This search looks for a change in volume per atom of 3.5 %, within 0.3 %, among 13 bismuth-doped crystals. Each candidate is calculated in turn, using PBEsol in the unnamed code. The following table gives the known distance to the site's neighbours of the candidates. All values are from earlier calculations.

<table>
<tr><th>candidate</th><th>crystal structure</th><th>defect</th><th>mean distance to neighbours (Å)</th></tr>
<tr><td>Cr4InCuSe8</td><td>F-43m</td><td>Bi-doped, cell of 28 atoms</td><td>2.6806</td></tr>
<tr><td>MgZnCd2Te4</td><td>Amm2</td><td>Bi-doped, cell of 32 atoms</td><td>2.7969</td></tr>
<tr><td>VO2</td><td>P4_2/mnm</td><td>Bi-doped, cell of 24 atoms</td><td>2.2275</td></tr>
<tr><td>Mn3Cd2Te5</td><td>R3m</td><td>Bi-doped, cell of 30 atoms</td><td>3.0717</td></tr>
<tr><td>RuO2</td><td>Pa-3</td><td>Bi-doped, cell of 24 atoms</td><td>2.2377</td></tr>
<tr><td>ZrZn4Sb2As2</td><td>P4/mmm</td><td>Bi-doped, cell of 36 atoms</td><td>3.0352</td></tr>
<tr><td>CuAgHgSnS4</td><td>I-4</td><td>Bi-doped, cell of 32 atoms</td><td>2.6348</td></tr>
<tr><td>NiSi</td><td>P2_13</td><td>Bi-doped, cell of 32 atoms</td><td>2.7911</td></tr>
<tr><td>TiMo3N4</td><td>P-6m2</td><td>Bi-doped, cell of 32 atoms</td><td>2.4071</td></tr>
<tr><td>Cd3Hg3Te5S</td><td>Cm</td><td>Bi-doped, cell of 36 atoms</td><td>2.9640</td></tr>
<tr><td>CrReO4</td><td>P-43m</td><td>Bi-doped, cell of 48 atoms</td><td>2.3813</td></tr>
<tr><td>ZnCdHgTe3</td><td>P3m1</td><td>Bi-doped, −2.4% biaxial strain in the (0001) plane, cell of 24 atoms</td><td>3.0121</td></tr>
<tr><td>MnNiF4</td><td>Cmmm</td><td>Bi-doped, cell of 24 atoms</td><td>2.2842</td></tr>
</table>

In earlier results for bismuth-doped crystals, the distance to the site's neighbours and the change in volume per atom mostly move in opposite directions. A larger distance to the site's neighbours points to a smaller change in volume per atom. This guides the search.

We start with Bi-doped CuAgHgSnS4. It gives 1.4 %. This is too low. So a crystal with a smaller distance to the site's neighbours is next: Bi-doped CrReO4, with 2.3813 Å. It gives 3.3 %. The search is complete. This is the crystal it was looking for.